### Screening crystals that contain nickel for a specified density

Out of 14 crystals that contain nickel, I looked for one with a density of 10.33 g/cm³, within 0.40 g/cm³. Each candidate was calculated in turn using r2SCAN in the unnamed plane-wave code.

The mean atomic mass was already available for all the candidates and is listed below.

| candidate | structure | mean atomic mass (u) |
|---|---|---|
| InNiCu | P3m1 | 79.02 |
| AlNi2Cu3O6 | C2/m | 35.92 |
| CoNiPt4 | P4/mmm | 149.66 |
| Ca2Ni2O5 | P4/mmm | 30.84 |
| CoNiSi4 | R-3m | 38.33 |
| LaNi2SiSn | I4mm | 80.62 |
| Ni2PtSi3 | P-4m2 | 66.12 |
| ZrNiGe | half-Heusler | 74.18 |
| Al2NiCu3O6 | C2/m | 33.27 |
| In2Ni6C | Fm-3m | 65.98 |
| Ti2GaNi2P | R3m | 52.30 |
| InNiCuPd | Pmmm | 85.87 |
| NiPdW2 | Pmmm | 133.20 |
| Ni3Cu | Cu3Au type | 59.91 |

Previous results indicate that, for crystals that contain nickel, those with a higher mean atomic mass tend to have a higher density as well. I used this to select the candidates.

The search started with CoNiPt4, giving a density of 17.82 g/cm³.

Since the result is too high, I moved to LaNi2SiSn, whose mean atomic mass is lower at 80.62 u, and this gives 7.25 g/cm³.

The value is below the target, so the next candidate has a higher mean atomic mass. This is InNiCuPd (85.87 u), which gives 10.11 g/cm³.

Since this is within the tolerance, the search ended here with the crystal that was being looked for, having needed three runs.